The aim is to find the biaxial strain in the (001) plane that brings the strain normal to the plane of Zr3HfO8 (P-4m2) to -0.730 %, with a tolerance of 0.090 %. Runs were done with PBEsol in VASP. Only a fixed set of settings can be used for the runs, namely -2, -1, +1 and +2 %.

Starting at +1 %, the result is -0.397 %. The value so far is too high. Since a crystal that is stretched in a plane usually gets thinner across it, the next run uses +2 %, which gives -0.756 %. With this, the tolerance is satisfied and the search was stopped. If the runs are interpolated, exactly -0.730 % corresponds to about +1.93 %.